We search for the biaxial strain in the (11-20) plane that brings the mean nearest-neighbour distance of Y2O3 (R-3c) to 2.240 Å within 0.002 Å, using PET-OMat-S in UPET. Runs are available at -2.4, -1.6, -0.8 and 0 % and at no other setting.

At 0 %, the first calculation yields 2.243 Å. The value so far is too high. Since stretching a crystal usually moves its atoms apart, the search moves to -1.6 %, which gives 2.226 Å. Since the results at -1.6 % and 0 % bracket the target, the next run uses -0.8 %, which lies between them, and yields 2.234 Å. Settings -0.8 % and 0 % are neighbours, and their results enclose the target of 2.240 Å. Neither result lies within the tolerance, so the search stops without a match. The nearest result belongs to 0 % (2.243 Å), and a straight line between the two reaches 2.240 Å at roughly -0.27 %.